## Determination of the strain along [100] under uniaxial stress yielding a specified volume per atom for LiLa4CuO8 (Cmmm)

Calculations with PET-MAD-S 1.6 in UPET were used to find the strain along [100] under uniaxial stress at which LiLa4CuO8 (Cmmm) attains a volume per atom of 13.014 Å³, within 0.007 Å³. Runs are restricted to the settings 0, +0.8, +1.6 and +2.4 %.

At 0 %, the first calculation yielded 12.873 Å³. Because stretching a crystal usually gives it more volume, a value that is too low indicates on which side the next setting should lie. Accordingly, +1.6 % was tried, with a result of 12.966 Å³. A straight line through the last two runs reaches the target at about +2.43 %. The nearest available setting, +2.4 %, gave 13.016 Å³. As this falls within the tolerance, no further settings were examined.